Here we go through 8 crystals that contain gallium, calculating the band gap of one at a time with r2SCAN in GPAW 26.7.0, until one reaches 3.783 eV within 0.020 eV. The crystal structures were relaxed beforehand with PBE.

Each candidate's mean atomic mass is available in advance, as listed below.

```
candidate,structure,mean atomic mass (u)
GaCuAsCl,I2_12_12_1,60.9
GaNi3Hg2,P4/mmm,107.8
GaInSbAs,Pmm2,95.3
GaAuGeTe2Se2,C2,107.5
GaIn3As2P2,Cm,78.2
AlGaInAs3,P3m1,72.7
LiGaO2,P4_12_12,27.2
GaAu,Pnma,133.3
```

Earlier work on crystals that contain gallium shows that their band gaps mostly fall as their mean atomic masses grow, so the mean atomic mass of a candidate is a fair guide to its band gap.

The first candidate is GaIn3As2P2, and its band gap comes out as 0.334 eV. The result is below the target. Next is LiGaO2, with a lower mean atomic mass of 27.2 u, which gives 3.796 eV. So this is the crystal that matches the target of 3.783 eV, and the search ends.